## Tuning the density of ZrHfAs4 (Pmn2_1) through the biaxial strain in the (100) plane

We now ask at which biaxial strain in the (100) plane the density of ZrHfAs4 (Pmn2_1) reaches 8.16 g/cm³, to within 0.03 g/cm³, and we answer this with calculations using MACE-MPA-0 in MACE 0.3.16. The only settings at which we can run the calculation are -3, -1.5, 0, +1.5 and +3 %.

Starting at 0 %, we obtain 8.31 g/cm³. So far the result is too high. Physics tells us that stretching a crystal usually lowers its density, and following that hint we move to +1.5 %, where the value comes out at 8.14 g/cm³. The result therefore lies close enough to the target of 8.16 g/cm³, and we stop after two runs.